For GaAs (zinc blende), the share of Ga replaced by Ge is sought that gives a lattice parameter a of 5.6679 Å to within 0.0007 Å. Each setting is evaluated with PET-OMAD-S in UPET 0.3.1. Because the runs were restricted to 0, 3.7, 6.25 and 12.5 %, intermediate settings are not considered here.

Starting at 3.7 %, the calculation returns 5.6661 Å. This is below the target, and a single run does not show in which direction to move, so a second run is made at 12.5 %. It gives 5.6785 Å. Between 3.7 % and 12.5 % the value passes the target, so the calculation continues at 6.25 %, giving 5.6679 Å. This lies within the tolerance, and the search ends.